### Biaxial strain in the (001) plane required for a target minimum direct gap in Al2CuAgSe4 (I-4)

The biaxial strain in the (001) plane at which the minimum direct gap of Al2CuAgSe4 (I-4) reaches 0.95 eV, within 0.01 eV, is sought by calculations with PBEsol+D3(BJ) in Quantum ESPRESSO. The crystal structures had been relaxed beforehand with PBEsol. Runs are restricted to -2, -1, 0, +1 and +2 %.

The search is started at 0 %, where 0.88 eV is obtained.

The value lies below the target. To establish the direction, a further run is made at -2 %, which gives 0.94 eV.

With this, 0.95 eV is reached within the tolerance, and no further setting is tried.